Task: find, among 14 crystals of space group R-3m, a crystal whose density is 4.5 g/cm³ (tolerance 0.2 g/cm³). Method: PBEsol, program: VASP, one candidate per run. Known in advance for every candidate: the mean atomic mass.

| candidate | mean atomic mass (u) |
|---|---|
| Ga2Fe4Co | 60 |
| TiCd | 80 |
| NiIrW4 | 164 |
| LiIn3O2 | 64 |
| BaAgF6 | 45 |
| InOF | 50 |
| Fe2Co3Pd3 | 76 |
| LiHg | 104 |
| TiTa2Nb2C5 | 66 |
| MnFeCo3Ni3 | 58 |
| LiSn2As2 | 79 |
| ScAl2CNO | 23 |
| InTlS2 | 96 |
| Pd2PtSn4 | 126 |

Within crystals of space group R-3m, earlier results show that candidates with a higher mean atomic mass mostly have a higher density. The next candidate is chosen accordingly.

1. First candidate: Fe2Co3Pd3, with 10.1 g/cm³.
2. Too high. Next is a crystal with a lower mean atomic mass, namely BaAgF6 (45 u), which gives 5.1 g/cm³.
3. The value is above the target. The next candidate, ScAl2CNO, has a lower mean atomic mass of 23 u and yields 3.5 g/cm³.

After three runs, the search stops here. The rule and the results so far place the mean atomic mass of the wanted crystal between 23 u and 45 u. No untried candidate has a mean atomic mass in that range. The closest value came from BaAgF6, with 5.1 g/cm³.